The question here is at which biaxial strain in the (0001) plane the mean nearest-neighbour distance of TiSiC2 (P3m1) reaches 1.928 Å, within 0.001 Å, and we answer it with PET-OMat-S calculations in UPET. Keep in mind, though, that runs are possible at -2, -1, 0, +1 and +2 % and nowhere in between.

We start at 0 %, which gives 1.931 Å. The value so far is too high, and since stretching a crystal usually moves its atoms apart, the next setting to try is -2 %, which gives 1.924 Å. The linear estimate from the last two runs is about -0.9 %. We take -1 %, as close as we can get, which gives 1.928 Å. That is within the tolerance of the target, so the search stops here.